### Setting biaxial strain in the (0001) plane so that MoSe2 (R3m) has the wanted mean nearest-neighbour distance

Target: a mean nearest-neighbour distance of 2.518 Å for MoSe2 (R3m), with a tolerance of 0.001 Å. The setting to vary is the biaxial strain in the (0001) plane, and the calculations use PBE+D3(BJ) in VASP. Only the settings -1.5, -0.75, 0, +0.75 and +1.5 % are available, so the search is limited to these values.

We start at −0.75 % and get 2.523 Å. The value so far is too high. Since stretching a crystal usually moves its atoms apart, we move to −1.5 %, which gives 2.519 Å. The result matches the target within the tolerance, so we stop here.